Which biaxial strain in the (001) plane yields the wanted strain normal to the plane in AlGa3P4 (Amm2)

The goal is the biaxial strain in the (001) plane at which AlGa3P4 (Amm2) has a strain normal to the plane of 1.36 %, to within 0.10 %. Each run uses PET-OMat-S in UPET 0.3.1. Runs are possible only at -1.5, -0.75, +0.75 and +1.5 %.

At +1.5 %, the result is -1.34 %. The value so far is too low. Since a crystal that is stretched in a plane usually gets thinner across it, the next setting is -0.75 %. It gives 0.65 %.

A straight line through the last two results points to -1.55 %. The nearest setting we can use is -1.5 %. It gives 1.31 %. The target is 1.36 %, and this result lies within the tolerance. We stop here.